We want the strain along [001] under uniaxial stress at which HfSeS (P2/m) has a transverse strain of 0.19 %, within 0.02 %. The calculations for this are done with rev-vdW-DF2 in CP2K 2026.2. We can only run the calculations at the following settings: -1, -0.5, +0.5 and +1 %. Values in between are not available.

We start at +1 % and get −0.19 %. So far the value is too low. Here some physics helps: a crystal that is stretched in one direction usually shrinks across it. Following that, we try −0.5 % and get 0.10 %.

The linear estimate from the last two runs is about −0.97 %. The closest setting we can use is −1 %, which gives 0.20 %. Good, that lies within the tolerance of the target value. The search ends here.